This section determines the share of In replaced by Sn at which the lattice parameter c of Sc3InB (Pm-3m) equals 8.0870 Å to within 0.0050 Å, using SevenNet-0 calculations in SevenNet. Within the present scheme, calculations are possible exclusively at 0, 33.3, 66.7 and 100 %.

The search begins at 33.3 %, where the value is 8.1271 Å. This exceeds the target. To establish which way the value changes, a second run is made at 100 %, with the result 8.0718 Å.

A straight line through the last two runs reaches the target at about 82 %. The nearest available setting, 66.7 %, gives 8.0993 Å. The search ends without a suitable setting. Although 8.0870 Å lies between the results for the adjacent settings 66.7 % and 100 %, both fall outside the tolerance. The nearer result is that for 66.7 %, 8.0993 Å, and a straight line between the two reaches the target at about 82 %.